Among 13 films that contain nickel, we look for one with an electron affinity of 6.10 eV, to within 0.10 eV. Candidates are calculated one after another with PBEsol in VASP. Previous calculations supply the mean nearest-neighbour distance for all candidates. They are collected in the following table.

| candidate | crystal structure | film | mean nearest-neighbour distance (Å) |
|---|---|---|---|
| Mg3NiC4(010) | Immm | 4.3 Å | 1.699 |
| TiNiO3(0001) | R-3 | 9.0 Å | 1.874 |
| LuScNi2Sb2(11-20) | R3m | 8.6 Å | 2.544 |
| LuNiP(110) | half-Heusler | 4.1 Å | 2.374 |
| CaZrNi2Sb2(11-20) | R3m | 4.3 Å | 2.485 |
| NiTeSe(11-20) | P3m1 | 3.7 Å | 2.342 |
| Sc2Ni2SnTe(11-20) | R3m | 4.3 Å | 2.422 |
| MgTiNi2Bi2(11-20) | R3m | 4.3 Å | 2.425 |
| NiP2O6(11-20) | P-31m | 9.0 Å | 1.676 |
| TiNiSn(110) | half-Heusler | 4.1 Å | 2.369 |
| NiS(101) | P4_2/mmc | 8.5 Å | 2.120 |
| ScNiSb(110) | half-Heusler | 12.8 Å | 2.549 |
| NiS2(110) | Pa-3 | 3.9 Å | 2.103 |

Among films that contain nickel, a larger mean nearest-neighbour distance mostly goes with a smaller electron affinity, as earlier results show. The search uses this to pick candidates.

For the first candidate, NiS2(110), the result is 5.32 eV. Below the target: the next choice is Mg3NiC4(010), with a smaller mean nearest-neighbour distance of 1.699 Å, giving 3.34 eV. The rule of thumb fails for Mg3NiC4(010), whose result moved away from the target. The mean nearest-neighbour distance is therefore not the only thing that counts. A smaller mean nearest-neighbour distance should bring the value up. So we try NiP2O6(11-20), at 1.676 Å. The result is 6.04 eV. The match is within the tolerance, so the search over crystals is complete.